A series of LDA calculations in Quantum ESPRESSO 7.5 was undertaken to establish the share of Se replaced by S at which the volume per atom of CrAgTeSe (R3m) lies within 0.100 Å³ of 20.718 Å³. Only the settings 0, 33.3, 66.7 and 100 % are open to calculation in the present work.

The initial run was made at 66.7 % and produced 20.415 Å³. To determine the direction of change, given that the value is too low, a second run was made at 0 %. It produced 21.625 Å³. Since the target falls between the values obtained at 0 % and 66.7 %, an intermediate setting, 33.3 %, was chosen next. The result was 20.929 Å³. Although the target of 20.718 Å³ lies between the results of the neighbouring settings 33.3 % and 66.7 %, neither result is within the tolerance, and the search concludes here. The closest is 33.3 %, with 20.929 Å³. A linear estimate between the two results puts the target near 47 %.